## Finding the pressure that gives Sr2HfSnO6 (C2/m) a desired minimum direct gap

The question here is at which pressure the minimum direct gap of Sr2HfSnO6 (C2/m) reaches 5.802 eV, within 0.030 eV. Calculations with mBJ in VASP are used to answer it. These calculations start from structures previously relaxed with PBEsol. Calculations are available only at the following settings: 0, 4, 8 and 12 GPa.

We begin at 0 GPa and obtain 5.576 eV. The opening run was placed at the edge of the range of settings. Its result fell short of the target, which leaves only the settings on one side to explore. Moving to 4 GPa gives 5.812 eV. This is close enough to 5.802 eV to end the search, which took two runs in total. An interpolation between the runs places the exact value of 5.802 eV at roughly 3.83 GPa.